One of 11 crystals that contain zirconium with a minimum direct gap of 1.151 eV, within a tolerance of 0.100 eV, is sought. The candidates are calculated in turn with LDA, using ABINIT.

For each candidate, the formation energy has already been calculated. The values are given below.

| candidate | formation energy (eV/atom) |
|---|---|
| Ba2ZrPbO6 (P4/mmm) | −2.8323 |
| SrZr2PbO6 (Fm-3m) | −3.1726 |
| ZrO2 (rutile) | −3.7504 |
| Ba2ZrTiO6 (P4/mmm) | −3.5799 |
| ZrHf2TiSe8 (P-42m) | −1.0300 |
| ZrTiPb2S2O4 (I4mm) | −2.1961 |
| Li2ZrMoO6 (R-3) | −2.7721 |
| Ba2ZrSnO6 (P4/mmm) | −3.1274 |
| ZrO2 (I4_1/amd) | −3.7632 |
| ZrTiPb2O6 (I4mm) | −2.7073 |
| ZrO2 (fluorite) | −3.8177 |

For crystals that contain zirconium, a higher formation energy has mostly been found to go with a smaller minimum direct gap in earlier results, and the choice of the next candidate is guided accordingly.

The first candidate is ZrTiPb2O6, for which a minimum direct gap of 2.544 eV is obtained. Since the value exceeds the target, a candidate with a higher formation energy is chosen, namely ZrTiPb2S2O4 (−2.1961 eV/atom). The calculation yields 1.804 eV. A crystal with a higher formation energy is needed because the last value is too high. The choice falls on ZrHf2TiSe8 (formation energy −1.0300 eV/atom), which gives 0.166 eV. It is expected, on the evidence of the completed runs and of the search rule, that the wanted crystal has a formation energy between −2.1961 eV/atom and −1.0300 eV/atom. No untried candidate is found in this interval, so the search ends here. Of the crystals computed, ZrTiPb2S2O4 came closest, with 1.804 eV.